Selecting one of the crystals of space group C2/c by mean nearest-neighbour distance

Which of 13 crystals of space group C2/c has a mean nearest-neighbour distance of 1.879 Å, within 0.050 Å? I calculated the mean nearest-neighbour distance with PBE in SIESTA, one candidate at a time.

The known mean atomic mass of the candidates is as follows.

```
candidate  mean atomic mass (u)
Sr2InPd2                 100.58
SrC2                      37.21
SbAsO5                    39.53
Ba2HgO3                   87.21
Ga2O3                     37.49
VAg3O4                    54.82
NaVO3                     24.39
Li2HfO3                   40.06
Al2O3                     20.39
Zr3HfS8                   59.05
CaCrCl5                   38.47
K3Bi2                    107.05
Y2ZrO5                    43.63
```

Among crystals of space group C2/c, earlier results show that those with a higher mean atomic mass mostly have a larger mean nearest-neighbour distance. I used this to guide the choice.

My first calculation was for Li2HfO3. The result is 2.077 Å.

Too high, so I looked for a lower mean atomic mass and took NaVO3 (24.39 u). The result is 1.833 Å.

This crystal is the one I was looking for.